Which of these 11 crystals of three elements has a Young's modulus of 51.27 GPa, within 4.00 GPa? We calculate the Young's modulus one candidate at a time, using AM05 in SIESTA.

Earlier runs already give the volume per atom for all candidates. See the table.

\begin{tabular}{lrr}
\hline
candidate & structure & volume per atom (Å³) \\
\hline
BaYO3 & Imma & 16.7 \\
AgAu3O2 & R-3m & 17.3 \\
CuAg3Br4 & P-43m & 28.1 \\
BaSnO3 & cubic perovskite & 14.4 \\
RbNa3F4 & Pm-3m & 16.3 \\
SrMg2N2 & P4mm & 16.5 \\
K4HI3 & Pm-3m & 42.4 \\
Hg3SeS2 & Imm2 & 26.3 \\
SrCu2S2 & I4/mmm & 17.4 \\
NbCu3Te4 & P-43m & 26.2 \\
InPbI3 & Cmcm & 40.0 \\
\hline
\end{tabular}

Guide for the choice: among crystals of three elements, a larger volume per atom has mostly come with a lower Young's modulus in earlier results.

1. Start: InPbI3, with a Young's modulus of 14.32 GPa.
2. The value falls short. A crystal with a smaller volume per atom should help. CuAg3Br4, at 28.1 Å³, gives 11.68 GPa.
3. CuAg3Br4 breaks the rule of thumb. Its result is further from the target, so the volume per atom alone is not enough. The search continues. To bring the value up, NbCu3Te4 with a smaller volume per atom (26.2 Å³) is calculated next: 53.48 GPa.

NbCu3Te4 gives 53.48 GPa. This is within tolerance. Done in three runs.